# The Debye temperature of crystals that contain strontium and the search for a target value

Which of 11 crystals that contain strontium has a Debye temperature of 350.04 K, within 10.00 K? The Debye temperature is calculated with HSE06 in the unnamed code, one candidate at a time.

Earlier calculations give the mean nearest-neighbour distance of each candidate:

```
candidate	structure	mean nearest-neighbour distance (Å)
SrPdGe3	I4mm	2.673
Sr2ZrPdO6	Fm-3m	2.143
Ba2SrCaLi4Bi4	C2/m	3.056
Sr4CaO5	I4/m	2.491
BaSrLi2Bi2	P-3m1	3.097
BaSrO2	P-3m1	2.642
SrCuAuGe2	I-4m2	2.703
Sr6SiGeO2	P4/mmm	2.727
SrO	NiAs type	2.567
SrYFe2O5	P4/mmm	2.105
BaSr2CaSb2O	I4mm	2.821
```

In earlier results for crystals that contain strontium, mean nearest-neighbour distances and Debye temperatures mostly move in opposite directions, a larger mean nearest-neighbour distance going with a lower Debye temperature. This guides the choice. First: BaSrLi2Bi2, giving 211.98 K. The result is too low. Sr6SiGeO2, with the smaller mean nearest-neighbour distance of 2.727 Å, follows and gives 347.61 K. This matches 350.04 K within the tolerance, so this crystal is the one looked for.